Which of 13 crystals of two elements has a density of 3.68 g/cm³, within 0.30 g/cm³? The density is calculated with PET-MAD-S 1.6+D3(BJ) in UPET 0.3.1, one candidate at a time. The table below lists each candidate with its mean atomic mass, which is known in advance.

| candidate | mean atomic mass (u) |
|---|---|
| MgF2 (Imma) | 21 |
| AuCl (I4_1/amd) | 116 |
| RuSn2 (rutile) | 113 |
| GaP (wurtzite) | 50 |
| MoSe2 (R3m) | 85 |
| AsI3 (R-3) | 114 |
| Sn3N4 (I-43d) | 59 |
| SiF4 (C2/c) | 21 |
| AsF5 (P6_3/mmc) | 28 |
| MoSn2 (P6_222) | 111 |
| Ta3N5 (Cmcm) | 77 |
| SrS (rock salt) | 60 |
| BaS (rock salt) | 85 |

For crystals of two elements, previous results suggest a simple guide: where the mean atomic mass is higher, the density is mostly higher as well. The candidates are picked with this in mind.

1. We begin with RuSn2. Its density comes out as 8.03 g/cm³.
2. Since the result lies above the target, we turn to a crystal with a lower mean atomic mass. This is Sn3N4, at 59 u, and it gives 6.62 g/cm³.
3. That is too high, so the next candidate has a lower mean atomic mass: MgF2, with 21 u. It gives 1.93 g/cm³.
4. A linear estimate from the last two results places the target near a mean atomic mass of 35 u. The closest remaining candidate is AsF5, at 28 u. It gives 3.39 g/cm³.

This crystal meets the target of 3.68 g/cm³, and the search stops after four runs.